Which crystal should we pick? The candidates are 10 crystals that contain silicon. The goal is a band gap of 2.369 eV, within 0.100 eV. We compute the band gap of each candidate separately, with r2SCAN in GPAW 26.7.0. The table below lists the mean atomic mass of each candidate. These values are already known.

```
candidate,structure,mean atomic mass (u)
ZrSiGe2O6,Amm2,36.1
ZrSi3Ge2N8,C2,30.9
Si3CO8,P3m1,18.7
NaLiSiH6,F-43m,7.1
Si2C,P3m1,22.7
TaSi4C5,P3m1,35.3
Si3Ge4Sn,Pm,61.7
NbMoSiC,R3m,57.2
TaMoSiC,R3m,79.2
Ta3Si4Ge2,Fmm2,88.9
```

For crystals that contain silicon, past results show a trend. When the mean atomic mass is higher, the band gap is mostly smaller. We let this guide the search.

1. Our first calculation is for Si3Ge4Sn. It gives 0.170 eV.
2. To bring the value up, the next candidate has a lower mean atomic mass: ZrSi3Ge2N8 (30.9 u). The result is 2.414 eV.

So this is the crystal that matches the target of 2.369 eV. The search ends.